The question here is which thickness of a film with (100) faces gives GeO2 (rutile) a minimum direct gap of 2.4 eV, within 0.1 eV. We calculate the minimum direct gap with PBE+D3(BJ), using CP2K 2026.2. For this question, the available settings are 4.4, 6.6, 8.8 and 11 Å, and we cannot compute any values in between.

We start at 11 Å and obtain 1.6 eV. I start at one end of the range, and the result falls short. This leaves settings on one side only. With 6.6 Å, the value becomes 2.0 eV. The last change helps but falls short, so the next run goes further, to 4.4 Å. It yields 2.4 eV. The search stops here, with three runs in total, because this value matches 2.4 eV closely enough.